# Screening crystals of space group I4mm that contain ruthenium for a chosen basal-plane Drude plasma energy

This search covers 9 crystals of space group I4mm that contain ruthenium. The target is a basal-plane Drude plasma energy of 4.974 eV, within 0.100 eV, and each candidate gets its own PBEsol run in VASP. The table lists the volume per atom of each candidate from earlier calculations.

```
candidate  volume per atom (Å³)
NiRhRu                   12.500
CoIrRu                   12.582
AlCuRu                   12.848
NiCuRu                   11.816
LaRuSi3                  17.708
NiIrRu                   12.720
CoNiRu                   11.359
CoRhRu                   12.349
TiAlRu                   14.444
```

Among crystals of space group I4mm that contain ruthenium, volume per atom and basal-plane Drude plasma energy mostly move in opposite directions: a larger volume per atom tends to mean a lower basal-plane Drude plasma energy. This guides our choice.

First candidate: CoNiRu, with 6.508 eV.

Too high. Next is AlCuRu, whose volume per atom is larger, at 12.848 Å³. The result is 5.043 eV.

This crystal fits, and the search is done after two runs.